We want to find the strain along [11-20] under uniaxial stress at which MgCd2Te3 (P3m1) has a volume per atom of 33.939 Å³, give or take 0.030 Å³. To do so, we run calculations with PBEsol in VASP 6.6.1. The calculations can only be carried out at a fixed set of settings, namely -2.4, -1.2, 0, +1.2 and +2.4 %.

The search opens at +1.2 %, with a result of 34.062 Å³. With the current result too high, physics offers a clear hint: stretching a crystal usually gives it more volume. Following that hint, the search moves to -1.2 %, which gives 33.807 Å³.

Drawing a straight line through the two most recent results points to about 0.0 %. We take the closest setting, 0 %, and get 33.940 Å³. With this, the target of 33.939 Å³ is met within the tolerance, and no further runs are needed.